At what biaxial strain in the (0001) plane is the band gap of SiO2 (P3_121) equal to 6.307 eV, within 0.010 eV? We answer with r2SCAN runs in VASP. Structures: relaxed with PBEsol before the calculations reported here. The available settings are limited to -2.4, -1.2, 0, +1.2 and +2.4 %.

At −2.4 %, the first run gives 6.611 eV.
Result of the first run: too high, at the end of the range. Hence the search continues on the one remaining side, with 0 %, which gives 6.463 eV.
A linear estimate gives about +2.5 %. The nearest setting that can be run is +2.4 %. It gives 6.312 eV.
The result meets the target 6.307 eV within the tolerance, so no further run is needed.

For reference, all runs of this exercise are tabulated below in the order performed.

\begin{tabular}{lr}
\hline
strain (\%) & band gap (eV) \\
\hline
-2.4 & 6.611 \\
0 & 6.463 \\
2.4 & 6.312 \\
\hline
\end{tabular}